The task is to pick, from 15 crystals that contain arsenic, a crystal whose minimum direct gap is 1.612 eV, within 0.070 eV. The minimum direct gap is computed with PBEsol in VASP, one candidate after another. Here is the mean atomic mass of every candidate, which is already available.

| candidate | mean atomic mass (u) |
|---|---|
| LiHgAs3O6 (R3) | 48.03 |
| SrMg2AsP (P3m1) | 48.43 |
| Al7As6P (R3m) | 47.81 |
| Al2Ga2SbAs3 (R3m) | 67.49 |
| Ga3AsP2 (P-4m2) | 57.67 |
| Al5GaAs6 (P-4m2) | 54.51 |
| AlGa3AsP3 (Cm) | 50.50 |
| Al5GaAs6 (Pmm2) | 54.51 |
| Al6SbAs3P2 (P31m) | 47.53 |
| AlGa5As6 (R3) | 68.76 |
| B3AsP2 (Imm2) | 28.22 |
| Mn2CuAsSe4 (Cm) | 70.53 |
| Al6Sb2AsP3 (Pm) | 47.77 |
| Al4Bi2SbAs (P-42m) | 90.32 |
| Al2GaAsP2 (I-4m2) | 43.43 |

Earlier results show that, for crystals that contain arsenic, those with a higher mean atomic mass mostly have a smaller minimum direct gap. The choice of candidates follows this.

First up is Ga3AsP2, and its minimum direct gap is 1.261 eV.

That is too low, so the next candidate should have a lower mean atomic mass: AlGa3AsP3, with 50.50 u. It gives 1.454 eV.

Fitting a straight line to the last two results suggests a mean atomic mass of about 44.63 u. Among the remaining candidates, Al2GaAsP2 (43.43 u) is nearest, and it gives 1.608 eV.

So this is the one, and the search ends after three runs.